This part searches for a value of the biaxial strain in the (11-20) plane that brings the volume per atom of CoCuSn2 (P-3m1) to 16.854 Å³. Results within 0.020 Å³ count as a match. The method is PBEsol, and the program is Quantum ESPRESSO. We were limited to runs at -2.4, -1.6, -0.8 and 0 %.

I started at 0 %. This gives 17.240 Å³. So far the result is too high. Since stretching a crystal usually gives it more volume, the next setting should be -0.8 %. The run with -0.8 % gives 17.123 Å³.

The last two runs define a straight line. This line reaches the target at roughly -2.64 %. The run at the nearest setting, -2.4 %, gives 16.852 Å³. The result matches 16.854 Å³ within the tolerance. So the search stops after three runs.